Screening crystals that contain magnesium by density

The aim was to find, among 10 crystals that contain magnesium, one whose density is 4.39 g/cm³ to within 0.09 g/cm³, calculating candidates one after another with r2SCAN in the unnamed code. We already had the mean atomic mass of each candidate, listed here.

| candidate | structure | mean atomic mass (u) |
|---|---|---|
| MgCdO2 | I-42d | 42.2 |
| MgZn3SeS3 | R3m | 49.4 |
| Mg3ZnF8 | Immm | 24.2 |
| Mg2SeS | P3m1 | 39.9 |
| Mg2Sc6C | Fm-3m | 36.7 |
| MgZnAlCuTe4 | I-4 | 86.3 |
| MgGeN2 | I-42d | 31.2 |
| MgGa2As2 | R-3m | 62.7 |
| BaMgCd4Sb4 | P2/m | 109.8 |
| Mg3ZnSi2O8 | R-3m | 23.0 |

The choice is guided by earlier results for crystals that contain magnesium, in which a higher mean atomic mass mostly came with a higher density.

The first candidate is Mg3ZnSi2O8, whose density comes out as 4.06 g/cm³.

Too low, so a higher mean atomic mass was needed next. MgGeN2, with a mean atomic mass of 31.2 u, yields 4.43 g/cm³.

With this the target of 4.39 g/cm³ is met within the tolerance, and this crystal is the answer.